# Finding the right biaxial strain in the (10-10) plane for the volume per atom of GeSn2Te2Se (P-3m1)

Our aim was to tune the biaxial strain in the (10-10) plane until the volume per atom of GeSn2Te2Se (P-3m1) came within 0.020 Å³ of 28.659 Å³. All runs were done in UPET with PET-MAD-S 1.6. The runs were limited to -1.5, -1, -0.5 and 0 %, so no other settings were available to us.

The first run, at 0 %, gives 28.797 Å³. Our current value is too high. From physics we expect that stretching a crystal usually gives it more volume. Following that, we chose −1 %, and it gave 28.495 Å³. Following a straight line through the two latest points, the target should be at roughly −0.46 %. At −0.5 %, the closest setting available, we get 28.652 Å³. This is close enough to 28.659 Å³, and we are done after three runs.